**The pressure at which Al5BN6 (P3m1) reaches a given mean nearest-neighbour distance**

Question: at which pressure does the mean nearest-neighbour distance of Al5BN6 (P3m1) reach 1.7910 Å, within 0.0010 Å? Calculations with PBEsol in VASP 6.6.1 answer it. Runs can be made only at 0, 2.5, 5, 7.5 and 10 GPa. Settings in between cannot be run.

The first run is at 0 GPa. It gives 1.8036 Å. Because pressure usually brings the atoms closer together and the current value is too high, the next setting to try is 2.5 GPa. This yields 1.7972 Å. By a linear estimate the target lies near 4.9 GPa. The nearest setting available is 5 GPa. Result: 1.7911 Å. The target was 1.7910 Å. This result is within the tolerance, so the search ends.